At which strain along [100] under uniaxial stress does the mean nearest-neighbour distance of GeSnO4 (Cmmm) reach 1.9518 Å, within 0.0020 Å? Calculations with rigid-ion Morse in LAMMPS 22 Jul 2025 answer this. We can compute results at 0, +1.5, +3 and +4.5 %, and at no other setting.

At 0 %, the first run yields 1.9142 Å. The current result is too low. Because stretching a crystal usually moves its atoms apart, the search turned to +1.5 %, which gave 1.9268 Å. The last two runs suggest, on a straight line, about +4.5 %. So the next run is at +4.5 %, the nearest setting. It gives 1.9526 Å. This matches the target within the tolerance, so the search ends after three runs.